Candidates with a given effective electron mass from crystals that contain germanium

Among 13 crystals that contain germanium, one with an effective electron mass within 0.03 mₑ of 0.60 mₑ is sought. Calculations with r2SCAN in VASP are run for one candidate at a time. Before these calculations, the crystal structures had been relaxed with rev-vdW-DF2.

Earlier calculations give the band gap for every candidate, as listed here.

```
candidate            band gap (eV)
GeBi2Sb2Te7 (P-3m1)           0.36
GeBi2Te4 (R-3m)               0.73
MgGeO2 (Cm)                   1.64
Ge7SnSe8 (Cm)                 0.86
Zn7GeO8 (Cm)                  0.59
YGeSb3Te7 (P3m1)              0.45
Ge8Te3Se4S (Pm)               0.53
MgGeO2 (Pm)                   2.45
MgTi2GeO6 (R3)                1.79
Sc2Ge2O5 (P-3m1)              1.15
GeSn3O4 (P2_1)                1.72
GeBi3SbTe7 (P3m1)             0.51
Ge3SnI8 (P3m1)                1.86
```

Among crystals that contain germanium, a larger band gap has mostly gone with a larger effective electron mass in earlier results, and the search uses this as a guide.

The first candidate is Zn7GeO8, and its effective electron mass comes out as 0.18 mₑ.

That is too low, so a crystal with a larger band gap comes next: Sc2Ge2O5, with 1.15 eV. It gives 0.61 mₑ.

With this result, the search has found its crystal.